Picking from films that contain tungsten the crystal closest to a target density of states near the Fermi level

We look among 10 films that contain tungsten for one whose density of states near the Fermi level is 0.51 states/eV per atom, to within 0.02 states/eV per atom. Each candidate is calculated separately with PBE in VASP. For every candidate, the mean nearest-neighbour distance is available from earlier calculations. They are listed below.

```
candidate	crystal structure	film	mean nearest-neighbour distance (Å)
AgW2(11-20)	CdI2 type	4.6 Å	2.60
Nb2WCN2(010)	Amm2	8.9 Å	2.16
PdWSi(010)	Pnma	5.5 Å	2.43
AlW2Si3(110)	P4mm	9.1 Å	2.58
Hf3WO8(100)	Cmmm	10.2 Å	1.99
Rh3W(0001)	P6_3/mmc	6.6 Å	2.64
HfWC(11-20)	P3m1	4.7 Å	2.10
WMo2(010)	Fmmm	9.0 Å	2.68
Zr3Ru2WSi3(010)	Amm2	11.9 Å	2.58
TaWCO(11-20)	P3m1	4.5 Å	1.97
```

For films that contain tungsten, earlier results point one way: a larger mean nearest-neighbour distance mostly comes with a higher density of states near the Fermi level. The choice of candidate follows this. The first run, for AlW2Si3(110), gives 0.60 states/eV per atom. Above target. Next is PdWSi(010), with a smaller mean nearest-neighbour distance of 2.43 Å. Result: 0.72 states/eV per atom. The result for PdWSi(010) moved away from the target, against the rule of thumb. So the mean nearest-neighbour distance is not all that counts. The search goes on. Since that is too high, we pick a crystal with a smaller mean nearest-neighbour distance, namely Nb2WCN2(010) at 2.16 Å. It gives 0.51 states/eV per atom. So this is the crystal we were looking for.